# The density of GaN (zinc blende) as a function of biaxial strain in the (001) plane

For GaN (zinc blende), we seek the biaxial strain in the (001) plane at which the density comes to 5.96 g/cm³ within 0.01 g/cm³, using PET-MAD-S 1.6 calculations in UPET. Calculations are available only at 0, +1, +2 and +3 %, so the answer must be chosen from these settings.

A first calculation at 0 % yields 6.11 g/cm³. It is known that stretching a crystal usually lowers its density. The present value is too high, so the search moves to +1 % and obtains 6.06 g/cm³. A straight line through the last two runs reaches the target near +3.0 %. The nearest available setting, +3 %, gives 5.96 g/cm³. The result is within the tolerance, which ends the search after three runs.